## Searching crystals that contain lutetium for a target minimum direct gap

The aim is to find, among 10 crystals that contain lutetium, one with a minimum direct gap of 2.1 eV, to within 0.1 eV. Candidates are calculated one after another with PBE, using VASP.

Earlier calculations give the following values of mean nearest-neighbour distance for the candidates.

\begin{tabular}{lrr}
\hline
candidate & structure & mean nearest-neighbour distance (Å) \\
\hline
LaLuAl2O6 & R3 & 1.9873 \\
LuYGaN3 & Imm2 & 2.2677 \\
BaCaLuAsO6 & P4\_2/mmc & 2.0929 \\
LuSbO4 & P2\_12\_12 & 2.0297 \\
NaLuTi2O6 & Amm2 & 1.9594 \\
La2LuAlO6 & Cm & 2.0803 \\
SrLuGaO4 & I4mm & 2.0615 \\
LuInO3 & P6\_3/mmc & 2.1522 \\
LuScSi2O7 & C2 & 1.7352 \\
LuAlO3 & R32 & 2.0074 \\
\hline
\end{tabular}

The choice is guided by a trend seen earlier for crystals that contain lutetium. Those with a larger mean nearest-neighbour distance mostly show a smaller minimum direct gap.

1. The first candidate is LaLuAl2O6, with a minimum direct gap of 5.1 eV.
2. The result is too high. We move to a crystal with a larger mean nearest-neighbour distance, LuYGaN3 (2.2677 Å), which gives 1.5 eV.
3. Since the value lies below the target, we take LuInO3, whose mean nearest-neighbour distance is smaller at 2.1522 Å. Its result is 2.1 eV.

So this crystal meets the target 2.1 eV, and no further candidates need to be checked.